**Searching crystals of space group I4mm for a chosen formation energy**

This example shows how to search 11 crystals of space group I4mm for a formation energy of -0.60 eV/atom, to within 0.08 eV/atom, by calculating the formation energy of one candidate at a time with PBEsol in the unnamed plane-wave code.

We can make use of the mean atomic mass, which is known for every candidate and given in this table.

```
candidate	mean atomic mass (u)
TaVO5	45
SrRhGe3	82
HfTiGe2O6	47
BaSrCa2Sb2O	81
Sr2MgIn3Ag2	95
BaNb2Al2Pb3O12	60
SrMnOsO4	57
LaRuSi3	65
HfTiSnN3	65
MoSiGe	66
AlNiPt	94
```

Earlier results for crystals of space group I4mm show that those with a higher mean atomic mass mostly have a higher formation energy. We use this to guide our choice.

First, BaSrCa2Sb2O: the calculation gives -1.70 eV/atom.

That is too low, so we pick a crystal with a higher mean atomic mass: Sr2MgIn3Ag2, whose mean atomic mass is 95 u. It gives -0.23 eV/atom.

Fitting a straight line to the last two results, we expect the target near a mean atomic mass of 91 u. We try AlNiPt, the nearest remaining candidate at 94 u, and get -0.64 eV/atom.

The result is near enough to -0.60 eV/atom, and this crystal is the one we wanted.